To find the biaxial strain in the (110) plane at which the volume per atom of Ta (bcc) comes to 18.17 Å³, give or take 0.03 Å³, I did a series of PBEsol runs in GPAW 26.7.0. I have 0, +1.5, +3 and +4.5 % to choose from when setting up runs, and nothing in between.

Starting at 0 %, I get 17.68 Å³. The result so far is too low. Since stretching a crystal usually gives it more volume, I moved to +1.5 %, which gives 17.94 Å³.

A straight line through the last two runs reaches the target at about +2.8 %. The nearest setting available is +3 %, which gives 18.18 Å³. The target of 18.17 Å³ is met within the tolerance, and the search stops.